### A target elastic constant C33 among crystals that contain hafnium

We search 14 crystals that contain hafnium for an elastic constant C33 of 496 GPa within 20 GPa, calculating each candidate separately with PET-MAD-S 1.6 in UPET 0.3.1.

Earlier calculations give the mean nearest-neighbour distance of each candidate, listed below.

```
candidate          mean nearest-neighbour distance (Å)
Hf3Ge3N8 (R3)                                    1.888
ZrHfSiN (R3m)                                    2.382
HfMoC2 (P4/mmm)                                  2.232
SrHfBiSb (R3m)                                   3.052
HfTiN2 (P-6m2)                                   2.182
ZrHfCN (P-6m2)                                   2.272
ZrHfW2C2 (P3m1)                                  2.186
Zr2Hf2C3N (R-3m)                                 2.296
HfZn2AuPd4 (R-3m)                                2.685
YHfC2 (R-3m)                                     2.386
Hf5CN4 (R-3m)                                    2.263
Li2HfWSe6 (R3)                                   2.485
HfMoC (P31m)                                     2.174
HfInN2F (P-6m2)                                  2.113
```

For crystals that contain hafnium, earlier results link a larger mean nearest-neighbour distance to a lower elastic constant C33 in most cases, and the choice of the next candidate follows this trend. Hf5CN4 comes first and gives an elastic constant C33 of 364 GPa. The result falls short of the target. We pick HfInN2F, with a smaller mean nearest-neighbour distance of 2.113 Å, and obtain 490 GPa. This is the crystal the search looks for, so the search stops.